# Setting the in-plane stress of Ta2V3CN4 (P3m1) by biaxial strain in the (10-10) plane

Calculations with PET-OMat-S in UPET determine at which biaxial strain in the (10-10) plane the in-plane stress of Ta2V3CN4 (P3m1) reaches -10.194 GPa, to within 2.000 GPa. Calculations are available only at -2.4, -1.2, +1.2 and +2.4 %.

Starting at +2.4 %, the value is 16.469 GPa. The value so far is too high. Since more stretching needs more tensile stress, the next run uses +1.2 %, which gives 8.818 GPa.

That moved toward the target but fell short, so the search continues to -1.2 %, which gives -9.503 GPa. This matches the target within the tolerance. The search ends here, after three runs.